The goal is a density of 8.155 g/cm³ for NbAl5AgW2 (Fmm2), within 0.005 g/cm³. We look for the biaxial strain in the (100) plane that gives it. The runs use MACE-MPA-0 in MACE 0.3.16. The catch is that runs exist for -1, -0.5, 0, +0.5 and +1 % and for nothing in between.

We start at 0 %. The result is 8.184 g/cm³. The value came out too high. What we know is that stretching a crystal usually lowers its density. So +1 % is the sensible next step. It gives 8.116 g/cm³.

Draw a straight line through the last two runs. It hits the target at about +0.43 %. The nearest setting we can use is +0.5 %, and it gives 8.157 g/cm³. This is close enough to 8.155 g/cm³. We are done, after three runs.